## Adjustment of biaxial strain in the (11-20) plane to reach the required in-plane stress of Mg3SeS2 (P-3m1)

For Mg3SeS2 (P-3m1), the biaxial strain in the (11-20) plane is varied until the in-plane stress equals −1.73 GPa within 0.30 GPa. Each run is a PET-MAD-S 1.6 calculation in UPET. Only the settings -2, -1, +1 and +2 % can be run.

The first run, at +2 %, gives 3.04 GPa.

Value so far: too high. Known behaviour: more stretching needs more tensile stress. Next setting: −1 %, result −1.65 GPa. The target of −1.73 GPa is met within tolerance, and the search stops here.